We look for a mean nearest-neighbour distance of 2.65 Å, within 0.02 Å, among 13 crystals that contain arsenic. Each candidate is calculated separately. The method is PET-MAD-S 1.6, the program UPET. The known values of the mean atomic mass are these:

```
candidate          mean atomic mass (u)
GaBAsN (Pmn2_1)                   42.37
Zn4SbAs (P4mm)                    76.37
InHgAsS3 (Cc)                     81.09
TaNb3As4P4 (Cm)                   73.60
PbAs2S4 (Pnma)                    69.33
AlIn2As3 (Cmc2_1)                 80.23
In5AsN4 (R3m)                     70.50
In8Sb3As5 (Pm)                   103.65
Sr2Pd3PtAs4 (Cm)                  98.93
Ga2InAs3 (Imm2)                   79.84
Ca2Cu2AsP (P-6m2)                 52.19
Al3Ga3As2P4 (Cm)                  46.99
LiSn2As2 (R-3m)                   78.84
```

Among crystals that contain arsenic, a higher mean atomic mass mostly goes with a larger mean nearest-neighbour distance. Earlier results show this. It guides our choice.

1. First we calculate AlIn2As3. Its mean nearest-neighbour distance is 2.54 Å.
2. This lies below the target. So we move to a higher mean atomic mass. InHgAsS3 has 81.09 u and gives 2.40 Å.
3. The result for InHgAsS3 moved away from the target, against the rule of thumb. So the mean atomic mass is not all that counts. We continue the search. Since the value lies below the target, Sr2Pd3PtAs4 is chosen for its higher mean atomic mass of 98.93 u. It yields 2.64 Å.

So this is the crystal we were looking for.